The share of Li replaced by Cs at which the mean nearest-neighbour distance of LiBr (rock salt) reaches 3.19 Å, within 0.04 Å, was determined from AM05 calculations performed with SIESTA. The available settings are restricted to 0, 25, 50, 75 and 100 %.

A value of 3.64 Å resulted from the initial run at 100 %. The first run sat at the edge of the available settings and exceeded the target. The search therefore moved inward to 75 %, where the result was 3.54 Å. Since the previous change was insufficient though correct in direction, the next run was made further on, at 50 %, yielding 3.39 Å. A linear estimate based on the last two results places the target near 17 %. The closest available setting is 25 %, at which 3.18 Å was obtained. The deviation from the target of 3.19 Å is smaller than the tolerance, and the search was stopped at this point.